The question is at which pressure the volume per atom of WC3O8 (C2) reaches 8.964 Å³, within 0.050 Å³. I answered it with PBEsol calculations in VASP. We can run the calculations at 0, 4, 8 and 16 GPa and at no other setting.

The first run, at 0 GPa, gives 9.276 Å³.

So far the value is too high. The next setting follows from the fact that pressure lowers the volume per atom, which points to 4 GPa. Its result is 8.976 Å³.

This is close enough to 8.964 Å³, and the search ends after two runs.